### Searching among crystals of space group P3m1 that contain selenium for a given effective electron mass

One at a time, candidates from 8 crystals of space group P3m1 that contain selenium are calculated with mBJ in VASP, until one shows an effective electron mass of 0.09 mₑ within 0.01 mₑ. All structures used here had previously been relaxed with PBE. The candidates and their band gap, as found in earlier calculations, are as follows.

| candidate | band gap (eV) |
|---|---|
| Mg2SeS | 4.186 |
| ZnHgSe2 | 0.919 |
| Zn6Hg2SeS7 | 1.958 |
| ZnPbTeSe | 1.414 |
| ZnHgTeSe | 0.662 |
| Zn2TeSe | 1.712 |
| Mg2Zn4Se5S | 2.901 |
| MgZnSe2 | 2.991 |

Among crystals of space group P3m1 that contain selenium, a larger band gap has mostly gone with a larger effective electron mass in earlier results, and the search uses this as a guide.

The first candidate is Mg2SeS, with an effective electron mass of 0.31 mₑ. Too high, so ZnPbTeSe is tried next, with a smaller band gap of 1.414 eV. Its result is 0.41 mₑ. Contrary to the rule of thumb, ZnPbTeSe took the value further from the target. The band gap is evidently not the only factor, and the search goes on. To bring the value down, a crystal with a smaller band gap is chosen: ZnHgTeSe, at 0.662 eV. It gives 0.09 mₑ. With this result the target is met, and the search among the crystals is complete.